Our question concerns NiPdSiGe (Pm): what shear strain between [100] and [010] brings its mean nearest-neighbour distance to 2.390 Å, give or take 0.001 Å? To find out, we run SevenNet-l3i5 calculations in SevenNet. You are limited to the settings 0, +1.8, +3.6 and +5.4 %, and no runs can be made at values in between.

The first calculation, at 0 %, yields 2.394 Å. Since the first run already sat at an end of the range and came out too high, the search can only move the other way. +3.6 % gives 2.385 Å. A linear estimate from the last two runs puts the target at roughly +1.6 %. The nearest setting available is +1.8 %, which gives 2.390 Å. The result is within the accepted tolerance, so we can stop.